Aim: find the pressure at which the band gap of CdSe (zinc blende) reaches 0.419 eV, within 0.006 eV. Calculations with PBEsol+SOC in Elk 10.4.9 answer this. The crystal structures were relaxed beforehand with PBEsol, a different method. The choice of setting is limited to 0, 1, 2, 3 and 4 GPa.

The search starts at 1 GPa. The result is 0.390 eV.
Too low. With one run, the way to go is unclear. The second run, at 2 GPa, gives 0.423 eV.
This is close enough. The search stops.
Interpolating between runs, the setting for exactly 0.419 eV is about 1.88 GPa.